# Finding the strain along [110] under uniaxial stress that gives Zr3HfO8 (P-4m2) the wanted minimum direct gap

The aim was to find the strain along [110] under uniaxial stress at which Zr3HfO8 (P-4m2) has a minimum direct gap of 4.61 eV, to within 0.01 eV, using r2SCAN calculations in VASP. The available runs are restricted to 0, +0.8, +1.6 and +2.4 %, and intermediate settings were not computed.

A first calculation at 0 % yields 4.69 eV. With the first run at an extreme setting giving too high a value, there was only one way to go, and +1.6 % was run next, giving 4.61 eV. That is close enough to the target, 4.61 eV, and the search stops here after two runs.